### Required pressure for a given volume per atom of Ru (hcp)

I need the pressure at which Ru (hcp) has a volume per atom of 12.91 Å³, with a tolerance of 0.03 Å³. To find it I ran WC calculations in SIESTA at several settings. Runs are available only at 0, 4, 8, 12 and 16 GPa.

The first run, at 0 GPa, gives 13.47 Å³. Status: the value is too high. From physics, pressure lowers the volume per atom. I therefore ran 8 GPa next, which returned 13.18 Å³.

From the last two runs, a linear estimate points to about 15.4 GPa, so I chose 16 GPa as the nearest available setting. It gives 12.91 Å³. The result is within tolerance of the target, so no further runs are needed. Total: three runs.